### Search over biaxial strain in the (001) plane for a target mean nearest-neighbour distance of AgAu3 (Cu3Au type)

The biaxial strain in the (001) plane giving a mean nearest-neighbour distance of 2.9202 Å ± 0.0005 Å for AgAu3 (Cu3Au type) is sought. Runs are made with PBE+SOC in the unnamed code. Only the settings 0, +0.5, +1 and +1.5 % are available for calculation.

A first run at +1.5 % gives 2.9166 Å.

+0.5 % was chosen next, because the first run, made at one end of the range, had given a value that was too low and left settings on only one side. It gave 2.9231 Å.

The last two runs, joined by a straight line, put the target near +0.95 %. At +1 %, the nearest available setting, 2.9199 Å is obtained.

This falls within the tolerance, so no further settings were tried.